Which of 12 crystals that contain titanium has a formation energy of -3.33 eV/atom, within 0.10 eV/atom? We calculate the formation energy one candidate at a time with r2SCAN in VASP 6.6.1.

The candidates and their mean nearest-neighbour distance, as found in earlier calculations, are these:

| candidate | mean nearest-neighbour distance (Å) |
|---|---|
| ZrTi2NbSi4 (Pmm2) | 2.6155 |
| TiRuPb4O8 (Cmmm) | 2.1270 |
| BaNaTiBiO6 (F-43m) | 2.1567 |
| K2TiCl6 (Fm-3m) | 2.5942 |
| HfTi2TaO8 (Imm2) | 1.9824 |
| Ti4Ta3VC8 (C2/m) | 2.1680 |
| TiIr2WO8 (Cmm2) | 1.9287 |
| ZrHfTiAlN (Amm2) | 2.3050 |
| ZrTiAl6 (I4mm) | 2.7779 |
| Ba3ZrTi2O9 (P4mm) | 2.1587 |
| Ti3VO8 (Immm) | 1.9361 |
| Ba3Ti2SnO9 (Cmm2) | 2.1187 |

For crystals that contain titanium, earlier results show that the formation energy is mostly higher where the mean nearest-neighbour distance is larger. We let this guide the search.

1. The first candidate is ZrTiAl6, with a formation energy of -0.48 eV/atom.
2. That result is too high, so a crystal with a smaller mean nearest-neighbour distance comes next: Ba3Ti2SnO9, whose mean nearest-neighbour distance is 2.1187 Å. It gives -3.14 eV/atom.
3. The value is above the target. A smaller mean nearest-neighbour distance is therefore sought, and HfTi2TaO8 (1.9824 Å) is calculated next, giving -3.39 eV/atom.

This crystal meets the target, and the search ends after three runs.